Among 9 crystals of space group C2/m, we look for a transverse speed of sound of 2.418 km/s, within 0.070 km/s, and run PET-OMAD-S in UPET on one candidate at a time.

From earlier calculations, the volume per atom of each candidate is known:

| candidate | volume per atom (Å³) |
|---|---|
| NbAsP | 16.617 |
| Sb4Te3Se3 | 29.258 |
| Zr2Hf3N5 | 11.535 |
| CdSn5S6 | 23.016 |
| ZrHf4C5 | 12.344 |
| AlGa2Cu3O6 | 10.576 |
| Ta2Nb4C3 | 13.753 |
| Sr2Nb2O7 | 17.570 |
| GeSnSeS3 | 21.600 |

Earlier work on crystals of space group C2/m shows the transverse speed of sound mostly falling as the volume per atom rises, so candidates with a larger volume per atom are expected to have a lower transverse speed of sound.

We begin with NbAsP, which gives 3.632 km/s.

Since the value lies above the target, we choose a larger volume per atom and calculate Sb4Te3Se3 (29.258 Å³), which gives 1.621 km/s.

A linear estimate from the last two results suggests a volume per atom of about 24.248 Å³. Among those left, CdSn5S6 is closest with 23.016 Å³. Its result is 1.992 km/s.

From a linear estimate, the target lies at a volume per atom of about 15.849 Å³. Among the candidates left, Sr2Nb2O7 is closest with 17.570 Å³, giving 2.407 km/s.

It is the crystal the search is after, so no further candidate is checked.